At which biaxial strain in the (001) plane does the mean nearest-neighbour distance of BaZr2SnO6 (Pmm2) reach 2.148 Å? A deviation of 0.001 Å is allowed. The runs use PET-MAD-S 1.6 in UPET. The settings at which a calculation may be performed are restricted to -1, -0.5, 0, +0.5 and +1 %.

The first run is at +1 %. It gives 2.172 Å. So far the result was too high. It is known that stretching a crystal usually moves its atoms apart. That pointed to +0.5 % as the next setting. The run gave 2.167 Å. A straight line through the last two runs reaches the target at about -1.40 %. The nearest available setting is -1 %. It gives 2.148 Å. The value is close enough to the target. No further runs are needed.